## Searching crystals that contain gallium for a chosen bulk modulus

Among 12 crystals that contain gallium, one was sought with a bulk modulus of 174 GPa, within 6 GPa. The r2SCAN calculations, run in VASP 6.6.1, took one candidate at a time.

Earlier calculations had already given the formation energy of each candidate, as listed below.

```
candidate	formation energy (eV/atom)
GaAlSb2 (P3m1)	-0.2303
AlGaInN3 (P6_3mc)	-0.7289
Ga4As3P (Amm2)	-0.4667
Al3GaH12 (R-3m)	0.0169
Ga2SbAs (P3m1)	-0.2915
GaInP2 (P3m1)	-0.3966
AlGaBiAs (I2_12_12_1)	-0.2419
Ga2SiSe (I-42d)	-0.3084
Ga2TeSe2 (I4_1md)	-0.6195
TiGa3N4 (Pm-3m)	-0.5164
GaN (wurtzite)	-0.6808
Ga2In5Sb7 (R3m)	-0.2177
```

The choice of candidates drew on a pattern seen earlier in crystals that contain gallium: where the formation energy was higher, the bulk modulus was mostly lower.

The calculation for GaAlSb2, the first candidate, gave 55 GPa. That was too low, so the next candidate had a lower formation energy: Ga2TeSe2, with -0.6195 eV/atom. It gave 26 GPa. Ga2TeSe2 went against the rule of thumb and moved the result away from the target. Other factors besides the formation energy were at work, and the search continued. Since the value was below the target, AlGaInN3 was tried next, with a lower formation energy of -0.7289 eV/atom. The result was 176 GPa. The match was close enough to 174 GPa, and the search among the crystals ended with this one.